**Selecting among indium-doped crystals by change in volume per atom**

The aim here is to find which of 13 indium-doped crystals has a change in volume per atom of -0.47 % within 0.10 %, calculating the change in volume per atom with PBEsol in VASP for one candidate at a time.

For each candidate, the distance to the site's neighbours is already known from previous calculations and is shown below.

| candidate | crystal structure | defect | mean distance to neighbours (Å) |
|---|---|---|---|
| Mg2SeS | R3m | In-doped, cell of 28 atoms | 2.702 |
| SiGeO4 | Cmmm | In-doped, −2.25% biaxial strain in the (001) plane, cell of 24 atoms | 2.022 |
| Mg2ZnCoO4 | Pmm2 | In-doped, cell of 32 atoms | 2.162 |
| TaSiC2 | P3m1 | In-doped, cell of 48 atoms | 2.213 |
| Si3SnO8 | C2 | In-doped, cell of 24 atoms | 2.013 |
| Si7Sn | P-43m | In-doped, cell of 32 atoms | 2.555 |
| CaGaAgSb2 | P3m1 | In-doped, cell of 30 atoms | 3.477 |
| Al3GaO6 | R3 | In-doped, cell of 40 atoms | 2.133 |
| Cu2Ag | P-3m1 | In-doped, cell of 27 atoms | 2.725 |
| Mg3Sb2 | P-3m1 | In-doped, cell of 30 atoms | 3.028 |
| ZnHgS2 | P3m1 | In-doped, cell of 32 atoms | 2.480 |
| Zn2Al3GaO8 | R-3m | In-doped, cell of 28 atoms | 2.085 |
| Si15Ge | Amm2 | In-doped, cell of 32 atoms | 2.526 |

The choice of candidates was guided by a trend seen earlier for indium-doped crystals: where the distance to the site's neighbours is larger, the change in volume per atom is mostly smaller.

Starting with In-doped Mg2SeS, the calculation yields 1.95 %. To bring the value down, the search moves to a larger distance to the site's neighbours and takes In-doped Mg3Sb2 (3.028 Å), which gives 0.78 %. Drawing a straight line through the last two points gives a distance to the site's neighbours of roughly 3.376 Å for the target, and the nearest remaining candidate, In-doped CaGaAgSb2 (3.477 Å), yields -0.46 %. This crystal meets the target within the tolerance and ends the search.